To find a crystal with a formation energy of -3.01 eV/atom, within 0.09 eV/atom, candidates from a set of 13 crystals of space group P2 are calculated one by one. The calculations use PBEsol in Quantum ESPRESSO. Listed below is the mean nearest-neighbour distance for each candidate, known from calculations carried out earlier.

| candidate | mean nearest-neighbour distance (Å) |
|---|---|
| ZrTiTa4Si12 | 2.5597 |
| TiTaVSi6 | 2.5104 |
| TiVWSi6 | 2.4937 |
| Ti3GeO8 | 1.8771 |
| Ge3SnO8 | 1.8870 |
| ScCuW2O8 | 1.8962 |
| CdCuW2O8 | 1.8894 |
| TiSiO4 | 1.6755 |
| ZrTiV4Si12 | 2.4916 |
| TiNbWSi6 | 2.5281 |
| TaNbAl2O8 | 1.8938 |
| ZrTiNb4Si12 | 2.5631 |
| InCuW2O8 | 1.8995 |

Within crystals of space group P2, previous results show a link between the two properties: a larger mean nearest-neighbour distance mostly means a higher formation energy. The next candidate is chosen with this in mind.

InCuW2O8 is calculated first, with a result of -1.84 eV/atom. Too high, so the next choice is TiSiO4, whose mean nearest-neighbour distance is smaller (1.6755 Å). The result is -2.95 eV/atom. It matches the target of -3.01 eV/atom, so the search ends here.